Searching crystals of space group P2_1/m for a target effective electron mass

We search 12 crystals of space group P2_1/m for one with an effective electron mass of 0.864 mₑ, within 0.060 mₑ. Each candidate is calculated in turn with rev-vdW-DF2 in VASP 6.6.1.

Earlier calculations give the minimum direct gap for every candidate, as listed here.

| candidate | minimum direct gap (eV) |
|---|---|
| PdSeO3 | 1.3 |
| ZnSnO2 | 1.5 |
| GeSnTeSe | 0.5 |
| WMoO6 | 2.0 |
| CrMoO6 | 1.6 |
| PbSeO3 | 2.9 |
| SnPb2O3 | 1.8 |
| Pb3SeO6 | 2.2 |
| GeBiSbTe4 | 0.4 |
| Sn2Se3S | 0.6 |
| AgCNO | 3.2 |
| Ge3SO6 | 3.3 |

Earlier results for crystals of space group P2_1/m show that those with a larger minimum direct gap mostly have a larger effective electron mass. This guides the choice of candidates.

The search begins with Pb3SeO6. Its calculated effective electron mass is 1.128 mₑ.

We need a lower value, so we choose SnPb2O3 with its smaller minimum direct gap of 1.8 eV. It gives 0.320 mₑ.

A straight line through the last two points reaches the target at a minimum direct gap near 2.1 eV. The best match left is WMoO6, with a minimum direct gap of 2.0 eV, which gives 0.510 mₑ.

The search ends here without a match. Going by the results so far and the rule that guided the search, the crystal we want should have a minimum direct gap between 2.0 eV and 2.2 eV, but none of the candidates we have not yet tried falls in that range. The closest result was that of Pb3SeO6, at 1.128 mₑ.